Screening crystals that contain cadmium for a target elastic constant C13

Goal: an elastic constant C13 of 89 GPa, within 2 GPa, among 11 crystals that contain cadmium. Method MACE-MPA-0, program MACE 0.3.16, one crystal per run.

Formation energy for each candidate, from earlier calculations:

```
candidate	structure	formation energy (eV/atom)
EuZnCdP2	P3m1	-0.6566
SrCd2P2	P-3m1	-0.6083
La2CdSiO6	R-3	-2.8942
Cd3HgSeS3	P3m1	-0.5123
TiCd2SnO6	R3	-1.9794
TiCd2GeO6	R3	-1.9841
In2CdGeP4	I-42m	-0.1616
MgZn2Cd2S5	R3m	-0.8424
Mg2Cd2AgAu	P-6m2	-0.2138
Mg2Zn2CdSe5	R3m	-0.9037
CdTe	wurtzite	-0.4939
```

Among crystals that contain cadmium, those with a higher formation energy have mostly had a lower elastic constant C13 in earlier results, so the search uses formation energy as a guide.

1. Run 1, EuZnCdP2: elastic constant C13 42 GPa.
2. Below target, so lower formation energy next: TiCd2SnO6, formation energy -1.9794 eV/atom, gives 86 GPa.
3. Linear estimate: formation energy about -2.0696 eV/atom. Closest remaining candidate TiCd2GeO6 (-1.9841 eV/atom): 83 GPa.
4. Away from the target with TiCd2GeO6, contrary to what formation energy suggested. Continuing the search. To bring the result up, La2CdSiO6 is calculated next, with a lower formation energy of -2.8942 eV/atom. It gives 88 GPa.

Accepted as the crystal looked for. Total: four runs.